Here the question is which of 13 films that contain aluminium reaches an electron affinity of 3.47 eV within 0.05 eV, answered by calculating one candidate at a time with HSE06@PBE in GPAW 26.7.0. For every crystal, the structure entering these calculations had first been relaxed with PBEsol. The band gap of each candidate, known from earlier calculations, is listed in the following table.

| candidate | crystal structure | film | band gap (eV) |
|---|---|---|---|
| AlGaAg2As2I2(100) | C2 | 15.3 Å | 1.124 |
| Ga3AlN4(010) | Cm | 4.7 Å | 2.691 |
| Al2O3(0001) | P3_121 | 8.3 Å | 5.285 |
| AlBiO3(11-20) | R3c | 10.7 Å | 3.297 |
| Al2CS(11-20) | R3m | 6.9 Å | 1.981 |
| NaLiAl2Se4(010) | C222_1 | 9.6 Å | 1.999 |
| Al2SbP(11-20) | P3m1 | 6.1 Å | 1.073 |
| AlAgSe2(110) | I-42d | 8.4 Å | 2.727 |
| AlInP2(010) | Cm | 10.0 Å | 2.285 |
| Al5As2P3(100) | Imm2 | 5.9 Å | 0.953 |
| Al6SbAs3P2(10-10) | P31m | 12.0 Å | 2.200 |
| AlIn2As3(100) | I-4m2 | 8.4 Å | 1.642 |
| AlAgO2(11-20) | R-3m | 5.8 Å | 2.838 |

The choice of candidates was guided by earlier results for films that contain aluminium, in which those with a larger band gap mostly show a smaller electron affinity.

The first candidate is NaLiAl2Se4(010), with a calculated electron affinity of 3.02 eV.

Since the value is below the target, the next choice is Al2SbP(11-20), whose band gap is smaller at 1.073 eV. The result is 4.34 eV.

A straight line through the last two results puts the target at a band gap of about 1.683 eV. Of the remaining candidates, AlIn2As3(100) comes nearest (1.642 eV) and gives 3.70 eV.

Joining the last two results by a straight line gives an estimated band gap of about 1.846 eV, and Al2CS(11-20), with 1.981 eV, is the closest candidate left. Its result is 3.44 eV.

The search thus ends with this crystal, which meets the target within the tolerance.